This section searches 11 crystals of space group Fm-3m for one whose density equals 20.298 g/cm³, allowing a deviation of 0.500 g/cm³. Each candidate is calculated separately in VASP with mBEEF. The mean atomic mass of each candidate is already known and is listed in the following table.

```
candidate  mean atomic mass (u)
VW3                      150.62
InPd7                    107.47
InAg7                    108.74
InCu7                     69.96
Sr2ZrPdO6                 46.89
Mg2Sc6C                   36.71
Au7W                     195.33
Ba2ZrPdO6                 56.83
W3Mo                     161.87
Rh7W                     113.03
InPt7                    185.05
```

As earlier results for crystals of space group Fm-3m show, those with a higher mean atomic mass mostly have a higher density as well, and this relationship informs the order in which candidates are examined. The search begins with InPd7, for which the calculation gives 11.723 g/cm³. The result is below the target, which points to a crystal with a higher mean atomic mass. For InPt7, with a mean atomic mass of 185.05 u, the value obtained is 20.346 g/cm³. With this result, the crystal sought has been found, the target of 20.298 g/cm³ having been met after two runs.